### Minimum direct gap among crystals of space group I-42m

Goal: among 15 crystals of space group I-42m, find one with a minimum direct gap of 4.0 eV, within 0.1 eV. Minimum direct gap is calculated one candidate at a time with r2SCAN in VASP.

Available beforehand: mean atomic mass for every candidate.

```
candidate   mean atomic mass (u)
SrCaTi2O6                   31.9
ZnBeSi2As4                  53.8
K3AsS4                      40.1
TiCu2HgTe4                 110.7
ScTi2AgO6                   34.5
LaScAl2O6                   33.4
GaIn3S4                     67.8
GaIn3Se4                    91.3
GaAl3N4                     25.8
LiInCd2Se4                  82.8
NaAlHg2S4                   72.4
MgZn3O4                     35.6
Al4SbAsP2                   45.8
MgAl2Se4                    56.3
KTi2BiO6                    44.0
```

Among crystals of space group I-42m, earlier results link a higher mean atomic mass to a smaller minimum direct gap in most cases. The search uses this to pick the next candidate.

Al4SbAsP2 is run first and gives 1.4 eV.

Result too low. Next candidate GaAl3N4, mean atomic mass 25.8 u, lower than before. Result 4.0 eV.

This crystal meets the target within tolerance. The search stops here.